Here the task is to find, among 9 crystals of space group P4/nmm that contain antimony, a crystal whose maximum zone-centre phonon frequency without LO shift is 192.32 cm⁻¹, with a tolerance of 2.00 cm⁻¹. Each candidate is calculated separately with PET-OMAD-S, running UPET. Here is the bulk modulus of each candidate, as found in earlier calculations.

```
candidate  bulk modulus (GPa)
RbCdSb                     20
CsCdSb                     18
KCdSb                      23
LaAgSb2                    66
KZnSb                      24
LaAuSb2                    69
LiBeSb                     43
YAgSb2                     71
Cu2Sb                      98
```

Earlier results tell me that, for crystals of space group P4/nmm that contain antimony, the maximum zone-centre phonon frequency without LO shift mostly follows the bulk modulus. This guides which candidate I try next. The first candidate is LaAgSb2. It gives 151.21 cm⁻¹. That is too low, so I turn to a crystal with a higher bulk modulus: YAgSb2, at 71 GPa. It gives 165.53 cm⁻¹. Since the value lies below the target, I choose a crystal with a higher bulk modulus. This is Cu2Sb (98 GPa), which gives 192.14 cm⁻¹. That is within the tolerance, so this is the crystal I was looking for.